**Which value of the biaxial strain in the (001) plane brings Ba3Ge2B6O16 (P-1) to the wanted band gap**

My goal was a band gap of 4.22 eV for Ba3Ge2B6O16 (P-1), within 0.01 eV, by adjusting the biaxial strain in the (001) plane. I did the calculations in Quantum ESPRESSO at the PBEsol level. Of all the settings, only -2, -1, 0, +1 and +2 % are open to me for runs.

Starting at 0 %, I got a value of 4.32 eV. Since the value was too high and one run says nothing about the direction, I checked +1 % too and found 4.27 eV. Following a straight line through the last two results, I expected the target near +2.0 %. So I tried +2 %, the nearest setting, and got 4.21 eV. Close enough to the target, so I stopped here.

For reference, this table lists every run from above in the order it was made.

| strain (%) | band gap (eV) |
|---|---|
| 0 | 4.32 |
| 1 | 4.27 |
| 2 | 4.21 |